We want to find the pressure at which ZrSiC2 (R3m) has a volume per atom of 12.6 Å³, to within 0.1 Å³, using r2SCAN in GPAW. Only the settings 0, 5, 10 and 20 GPa are available for runs, so the search is limited to these.

A first run at 0 GPa comes out at 13.3 Å³. Our current value is too high. Physics points the way here: pressure lowers the volume per atom. Following that, we moved to 5 GPa and obtained 13.0 Å³. Drawing a straight line through the last two results puts the target near 11.7 GPa, so we run at 10 GPa, the closest setting available, and get 12.6 Å³. This lies within the tolerance of the target, so the search ends here, after three runs.